# Screening of crystals of two elements for effective hole mass

Which of 10 crystals of two elements has an effective hole mass of 1.12 mₑ, within 0.03 mₑ? To answer this, the effective hole mass is calculated for one candidate at a time with PBEsol in FLEUR. The crystal structures were relaxed beforehand with PBE. Known from earlier calculations, the band gap of the candidates is as follows.

| candidate | band gap (eV) |
|---|---|
| Li2Te (antifluorite) | 2.4 |
| PbSe (rock salt) | 0.4 |
| LiCl (rock salt) | 6.1 |
| Li2Se (antifluorite) | 2.8 |
| PbTe (rock salt) | 0.8 |
| ZrO2 (fluorite) | 3.2 |
| PbS (rock salt) | 0.4 |
| Si9Pb (I-4) | 0.4 |
| Sc2O3 (P-3m1) | 3.4 |
| BAs (zinc blende) | 1.1 |

For crystals of two elements, earlier results indicate that the effective hole mass is mostly larger where the band gap is larger. This trend guides the choice.

As a starting point, PbSe is calculated, giving an effective hole mass of 0.12 mₑ. Too low a result leads to LiCl, a candidate with a larger band gap (6.1 eV). The calculation gives 1.14 mₑ. With this value inside the tolerance, the search is complete after two runs.